For ZrHfTa2Si4 (Pmm2), the aim is a volume per atom of 16.333 Å³, within 0.020 Å³, by adjusting the biaxial strain in the (001) plane. Each run is calculated with LDA in VASP. Calculations are available only at 0, +1, +2 and +3 %.

The search starts at +1 %, which gives 16.434 Å³.

The result is too high, and because stretching a crystal usually gives it more volume, the search moves to 0 %, where the value is 16.321 Å³.

This lies within the tolerance, and the search ends after two runs.